Which of these 14 films that contain ruthenium has a density of states near the Fermi level of 1.32 states/eV per atom, within 0.03 states/eV per atom? We find out by running PBEsol in VASP on one candidate at a time. The table below collects the mean nearest-neighbour distance of each candidate, as earlier calculations give it.

| candidate | crystal structure | film | mean nearest-neighbour distance (Å) |
|---|---|---|---|
| TaRu(11-20) | R-3m | 7.3 Å | 2.6329 |
| ZnCoRuGe(110) | F-43m | 6.2 Å | 2.4664 |
| TiRu2(001) | I4_1/amd | 17.6 Å | 2.6155 |
| Ru2SiC(100) | P2_1 | 13.2 Å | 2.0776 |
| TiRuO4(010) | Cmmm | 9.9 Å | 1.9000 |
| TiTaCoRu(110) | P4mm | 4.3 Å | 2.4350 |
| ZrRu2(10-10) | P6_3/mmc | 13.3 Å | 2.6573 |
| ScTaFeRu(110) | P4mm | 4.4 Å | 2.4588 |
| AlCo2Ru(110) | – | 8 Å, Ru at the surface | 2.4449 |
| Ba2RuO4(001) | I4/mmm | 13.3 Å | 2.2010 |
| FeRu2Sn(110) | Heusler | 6.5 Å | 2.5812 |
| NiRuSiGe(100) | P2_1 | 13.9 Å | 2.3602 |
| RuPb2(100) | rutile | 10.1 Å | 2.6621 |
| RuRe(11-20) | R-3m | 8.1 Å | 2.5440 |

Among films that contain ruthenium, a larger mean nearest-neighbour distance mostly goes with a higher density of states near the Fermi level, judging by earlier results. That guides our choice here.

Our first calculation, for ZnCoRuGe(110), gives a density of states near the Fermi level of 1.01 states/eV per atom.

That is too low, so we pick a crystal with a larger mean nearest-neighbour distance: ZrRu2(10-10), at 2.6573 Å, which gives 1.30 states/eV per atom.

That is the one we want, so we stop the search after two runs.